**Search for the strain along [0001] under uniaxial stress at which InCuO2 (R-3m) reaches a target volume per atom**

The strain along [0001] under uniaxial stress at which the volume per atom of InCuO2 (R-3m) equals 14.100 Å³ within 0.004 Å³ is sought. Calculations are carried out with PBE in Quantum ESPRESSO. Calculations can be performed only at -3, -2, -1 and 0 %.

A first calculation at 0 % yields 14.136 Å³.

The next setting is -2 %, since the value so far is too high and stretching a crystal usually gives it more volume. The run with -2 % returns 14.098 Å³.

The target is thereby met within the tolerance, so no further runs are made.

Interpolating between the calculated points, the setting for exactly 14.100 Å³ is estimated to be about -1.89 %.